The pressure at which the band gap of LaAlO3 (R-3c) reaches 3.96 eV, within 0.01 eV, is sought by calculations with PBEsol in Quantum ESPRESSO. Only the settings 0, 3, 6, 9 and 12 GPa are available for runs.

The initial calculation is performed at 6 GPa and yields 3.91 eV.
This is too low, and one run does not show which way to go, so a second run is made at 3 GPa. It gives 3.94 eV.
From a straight line through the two most recent results, the target is expected near 1.0 GPa. At 0 GPa, the closest available setting, 3.96 eV is obtained.
This is within the tolerance, and the search ends after three runs.

The table below lists every run described above, in the order performed.

```
pressure (GPa),band gap (eV)
6,3.91
3,3.94
0,3.96
```